Biaxial strain in the (10-10) plane needed for Cr3Fe2O8 (R3m) to reach a target in-plane stress

The objective was an in-plane stress of 2.15 GPa (tolerance 0.40 GPa) for Cr3Fe2O8 (R3m), adjusted through the biaxial strain in the (10-10) plane. Runs were done in VASP with PBEsol. The available runs covered -2, -1, +1 and +2 %, and nothing in between or beyond.

The starting point was +2 %. The result was 4.42 GPa.

The last result was too high. The next setting, +1 %, was chosen on the side indicated by the fact that more stretching needs more tensile stress. It gave 2.23 GPa. That value lay within the tolerance, and the search was closed.